Among 9 crystals of space group R-3m, I searched for one with a density within 0.4 g/cm³ of 5.8 g/cm³, calculating the candidates one at a time with PET-OMAD-S in UPET 0.3.1. I already had the mean atomic mass for each candidate, as given below.

| candidate | mean atomic mass (u) |
|---|---|
| Sc2ZrB6 | 27 |
| CdPbS2 | 96 |
| Ag5Pt3 | 141 |
| Ba3As2O8 | 53 |
| AlW3 | 145 |
| MgAl7 | 27 |
| V2AlC | 35 |
| BaGeF6 | 40 |
| RuMo | 99 |

For crystals of space group R-3m, earlier results indicate that a higher mean atomic mass mostly goes with a higher density, and I chose the candidates with this in mind.

I started with BaGeF6, which gives 4.9 g/cm³.

Too low, so I looked for a higher mean atomic mass and took Ba3As2O8 (53 u). The result is 5.6 g/cm³.

This crystal meets the target of 5.8 g/cm³, and I ended the search here.